Y2Sc2Ga2InN7 (Imm2): the biaxial strain in the (010) plane that gives a band gap of 1.00 eV within 0.01 eV is sought. Each run uses PBEsol in the unnamed plane-wave code. The grid of settings is fixed at -1, 0, +1 and +2 %, so every run has to use one of these.

Run 1: 0 %, result 1.06 eV. Too high, and the direction is not yet known. Second run at -1 %: 1.10 eV.

Wrong direction. Switching to +1 % gives 1.00 eV. The target is met within tolerance after three runs. No further runs.